Using PBE in the unnamed plane-wave code, I calculated the minimum direct gap for one candidate at a time, to find which of 14 crystals that contain magnesium reaches 2.2 eV within 0.1 eV. For each candidate, the volume per atom has been calculated previously and is given in the following table.

| candidate | structure | volume per atom (Å³) |
|---|---|---|
| MgSiO3 | C2/m | 10.4 |
| NaMg2Ta3O10 | P4/mmm | 14.2 |
| Mg2Pb2TeSe3 | P3m1 | 35.0 |
| MgCdSeS | P3m1 | 26.3 |
| Mg4Sb2O9 | P-3c1 | 11.2 |
| Mg3Cd3Se5S | P3m1 | 27.7 |
| MgBe3O4 | I-42m | 8.1 |
| Mg2SnO4 | Pbam | 11.5 |
| Mg2ZrTiS6 | R3 | 20.4 |
| Mg5Hg2Te6Se | Imm2 | 33.9 |
| MgZrSeC | P3m1 | 22.3 |
| Mg5ZnO6 | R3 | 12.2 |
| MgO | wurtzite | 12.2 |
| BaMgSeO | Pm | 24.1 |

Among crystals that contain magnesium, a larger volume per atom has mostly gone together with a smaller minimum direct gap in earlier results, and this guided the search. I began with Mg4Sb2O9, whose minimum direct gap came out as 2.8 eV. As the value was too high, I moved to Mg5ZnO6, whose volume per atom of 12.2 Å³ is larger. It gave 2.8 eV. That is too high, so I took a crystal with a larger volume per atom next: NaMg2Ta3O10, with a volume per atom of 14.2 Å³. It gave 2.2 eV. The search can stop here, as this crystal matches the target value, 2.2 eV.